In this example we had 8 crystals of space group Fmmm and wanted to find one with a maximum zone-centre phonon frequency without LO shift of 511 cm⁻¹, within 10 cm⁻¹. We calculated the maximum zone-centre phonon frequency without LO shift with PET-OMat-S in UPET, one candidate at a time. The mean nearest-neighbour distance of each candidate was already known from earlier calculations. We listed these values in the table below.

| candidate | mean nearest-neighbour distance (Å) |
|---|---|
| InTlAsBr | 2.91 |
| InTlAsCl | 2.85 |
| CoNiB | 2.12 |
| NbMnB | 2.32 |
| TaNb2 | 2.86 |
| Fe2Ru | 2.48 |
| InTlAsI | 2.99 |
| MnFe2 | 2.44 |

Among crystals of space group Fmmm, a larger mean nearest-neighbour distance had mostly gone together with a lower maximum zone-centre phonon frequency without LO shift in earlier results. This pattern helped us decide which candidate to try. The first candidate was InTlAsI, and its maximum zone-centre phonon frequency without LO shift came out as 203 cm⁻¹. This was too low, so next we chose a crystal with a smaller mean nearest-neighbour distance: MnFe2, whose mean nearest-neighbour distance is 2.44 Å. It gave 278 cm⁻¹. Since the value was too low, the next candidate needed a smaller mean nearest-neighbour distance. We took CoNiB (2.12 Å), which gave 505 cm⁻¹. Since this matched the target of 511 cm⁻¹ closely enough, we had found the crystal we wanted.